For SrCu2O2 (I4_1/amd), I want to know at which biaxial strain in the (110) plane the volume per atom equals 14.57 Å³ to within 0.02 Å³. I run VASP with r2SCAN at a series of settings to find out. My runs are restricted to -2, -1, 0, +1 and +2 %.

At 0 % I get 14.66 Å³. The value so far was too high. Since stretching a crystal usually gives it more volume, I moved to -1 %, on the side this points to, and obtained 14.57 Å³. With that, the target of 14.57 Å³ is met within the tolerance, after two runs in total.